**Matching a wanted transverse speed of sound within crystals of space group Imm2 that contain sulfur**

This section describes a search over 9 crystals of space group Imm2 that contain sulfur. The target is a transverse speed of sound of 1.648 km/s, with a tolerance of 0.030 km/s, and each transverse speed of sound is computed with PBE in VASP, one candidate at a time. Below are the candidates together with their known mean atomic mass.

| candidate | mean atomic mass (u) |
|---|---|
| ZnHg2TeS2 | 109.7 |
| ZnHg2S3 | 93.8 |
| BeCd2Se2S | 70.6 |
| Zn5TeSe3S | 72.3 |
| Cd2HgS3 | 86.9 |
| Zn2CdTeS2 | 72.5 |
| MgZn2TeS2 | 57.8 |
| MgCd2Te2S | 89.4 |
| Mg3Se2S | 43.8 |

In crystals of space group Imm2 that contain sulfur, as earlier results show, the transverse speed of sound mostly decreases as the mean atomic mass becomes higher. This served as our guide in the search.

The first candidate is MgCd2Te2S, and its transverse speed of sound comes out as 1.736 km/s. Since the value is too high, the next choice is ZnHg2S3, with a higher mean atomic mass of 93.8 u. Its result is 1.763 km/s. With ZnHg2S3 the value went the wrong way, contrary to the rule of thumb. This shows that the mean atomic mass alone does not decide the result, and the search goes on. Since the value is too high, the next choice is ZnHg2TeS2, with a higher mean atomic mass of 109.7 u. Its result is 1.647 km/s. This crystal therefore meets the requirement, which completes the search after three runs.